Here the search runs over crystals, not settings: 15 crystals of space group Imm2 that contain arsenic, each calculated in turn with r2SCAN in the unnamed plane-wave code, until one has a formation energy of -0.29 eV/atom within 0.01 eV/atom.

Each candidate's volume per atom is known from earlier calculations and is shown below.

```
candidate,volume per atom (Å³)
AlGa2As3,22.800
Al5AsP4,20.996
In2BAs3,22.791
Ga2InSbAs2,26.523
Ga5SbAs4,23.889
Ga2In3As5,26.084
Al6GaInAs8,23.508
Al2In3As5,26.040
In5Sb3As2,32.402
Ga3Sb2As,26.694
Ga5As2P3,21.207
AlGa2AsN2,14.247
AlGa6InSb6As2,28.208
Ga5Sb2As3,25.066
GaIn2Sb2As,30.709
```

We can use a trend from earlier results: in crystals of space group Imm2 that contain arsenic, a larger volume per atom usually comes with a higher formation energy.

The calculation for AlGa2AsN2, the first candidate, gives -0.53 eV/atom. The result is below the target, so we move to a larger volume per atom. The crystal Al5AsP4, at 20.996 Å³, gives -0.72 eV/atom. This is a step in the wrong direction: Al5AsP4 breaks the rule of thumb. More than volume per atom matters here, and we keep looking. Since the value is too low, the next candidate has a larger volume per atom: In5Sb3As2 with 32.402 Å³, giving -0.29 eV/atom. So this is the crystal we wanted, found after three runs.